The task is to find which of 11 films with (010) faces has an electron affinity of 4.165 eV, within 0.080 eV. For this, the electron affinity of one candidate after another is calculated with PBE, using SIESTA 5.4.2. The crystal structures used here had been relaxed beforehand with a different method, PBEsol.

Before the search is started, the known values of band gap for the candidates are listed, taken from earlier calculations.

```
candidate         crystal structure    film  band gap (eV)
YTaO4(010)                     P2/c  10.8 Å           4.12
Ge4Te2SeS(010)                   Cm   6.0 Å           0.64
Cu2SnS3(010)                     Cc  17.1 Å           0.15
Ba2Bi2Se3O2(010)               C2/m   8.3 Å           1.54
GaInAs2(010)                     Cm   6.2 Å           0.37
LaTaO4(010)                  Cmc2_1  22.0 Å           3.24
Ga3InAs4(010)                    Cm   8.2 Å           1.49
AlGa4SbAs4(010)                  Cm   8.2 Å           0.99
Al2Ga3AsP4(010)                  Cm   3.9 Å           1.95
Cd5Te4Se(010)                   R3m   6.8 Å           1.72
PtI2(010)                    P2_1/c   8.5 Å           0.59
```

In earlier results for films with (010) faces, crystals with a larger band gap mostly showed a smaller electron affinity. Candidates are therefore picked with this trend in mind.

1. A value of 4.514 eV is obtained for GaInAs2(010), the first candidate.
2. The value is too high. The next candidate is therefore AlGa4SbAs4(010), whose band gap of 0.99 eV is larger, and 3.834 eV is found for it.
3. A straight line through the last two results puts the target at a band gap of about 0.69 eV. Of the remaining candidates, Ge4Te2SeS(010) comes nearest, with 0.64 eV, and gives 4.116 eV.

Since the result is close enough to the target, 4.165 eV, this crystal is taken as the answer.